Tuning the maximum zone-centre phonon frequency without LO shift of NaLiNb2O6 (R3) through the pressure

The aim of this part of the work was to locate the pressure for which the maximum zone-centre phonon frequency without LO shift of NaLiNb2O6 (R3) equals 899 cm⁻¹ within a tolerance of 1 cm⁻¹. The calculations were carried out with PBEsol in VASP. Since runs are possible only at 0, 1.5, 3, 4.5 and 6 GPa, the answer is restricted to these values.

We began at 0 GPa, where the calculation yields 893 cm⁻¹.

With the first run at the edge of the range giving too low a value, the search could continue in one direction only, and the run at 3 GPa then gave 905 cm⁻¹.

From a linear estimate through the previous two runs, the target should lie at about 1.5 GPa. The closest setting that can be used is 1.5 GPa, and it gives 899 cm⁻¹.

The result is thus within the tolerance, and the search concluded after three runs in total.

For completeness, every run discussed in this section is collected in the following table, arranged in the order in which it was carried out.

| pressure (GPa) | max. phonon at Γ, no LO shift (cm⁻¹) |
|---|---|
| 0 | 893 |
| 3 | 905 |
| 1.5 | 899 |